Matching a desired electron affinity within a set of films that contain copper

Suppose we need a crystal with an electron affinity of 4.71 eV, within 0.04 eV, from a set of 8 films that contain copper. Calculations with PBE+D3(BJ) in CP2K 2026.2 are done for one candidate after another. All structures were first relaxed with PBEsol and then used as they were. Earlier calculations provide the band gap of each candidate, and we list these values here.

```json
[
  {"candidate": "CuAsS(010)", "crystal structure": "Pnma", "film": "5.6 Å", "band gap (eV)": 0.90},
  {"candidate": "GaCu2BS4(100)", "crystal structure": "I-4", "film": "10.2 Å", "band gap (eV)": 0.99},
  {"candidate": "GaCuSe2(110)", "crystal structure": "I-42d", "film": "4.0 Å", "band gap (eV)": 1.95},
  {"candidate": "CuAgBr2(11-20)", "crystal structure": "R3m", "film": "4.1 Å", "band gap (eV)": 1.34},
  {"candidate": "CuCl(11-20)", "crystal structure": "wurtzite", "film": "3.7 Å", "band gap (eV)": 1.69},
  {"candidate": "Mg5Zn3Cu2O10(11-20)", "crystal structure": "–", "film": "8 Å, Cu at the surface", "band gap (eV)": 1.31},
  {"candidate": "CuSbS2(100)", "crystal structure": "Pnma", "film": "12.0 Å", "band gap (eV)": 0.28},
  {"candidate": "InCuSe2(11-20)", "crystal structure": "P3m1", "film": "8.1 Å", "band gap (eV)": 0.67}
]
```

Since earlier results for films that contain copper show that a larger band gap mostly goes with a smaller electron affinity, this trend serves as a guide in the search.

1. For GaCuSe2(110), the first candidate, the result is 3.52 eV.
2. This is too low, so we turn to a crystal with a smaller band gap: InCuSe2(11-20), with 0.67 eV. It gives 4.41 eV.
3. Since the result is too low, we move to CuSbS2(100), whose band gap of 0.28 eV is smaller. Its result is 4.74 eV.

This is the crystal we wanted, and the search ended after three runs.